Goal: find the biaxial strain in the (0001) plane that brings the volume per atom of MgZn2O3 (P3m1) to 12.023 Å³ within 0.030 Å³, using PET-MAD-S 1.6 calculations in UPET 0.3.1. Runs are available only at -2.4, -1.2, 0, +1.2 and +2.4 %.

The first run, at 0 %, gives 11.808 Å³.

The value so far is too low. Since stretching a crystal usually gives it more volume, I moved to +1.2 %, which gave 11.931 Å³.

A linear estimate from the last two points puts the target near +2.1 %. I ran the closest setting, +2.4 %, and got 12.023 Å³.

This value is acceptable, and I stopped the search.